At which share of V replaced by W does TaVC2 (P-6) have a mean nearest-neighbour distance of 2.0809 Å? We accept a deviation of 0.0020 Å. The calculations use PET-OMAD-S in UPET. Only the settings 0, 33.3, 66.7 and 100 % can be used for the runs.

At 100 %, the first run gives 2.1121 Å. The first run used the setting at one end of the range, and its value is too high. Only settings on one side are left. The next run uses 33.3 %. It gives 2.0803 Å. This is close enough to 2.0809 Å. We stop after two runs.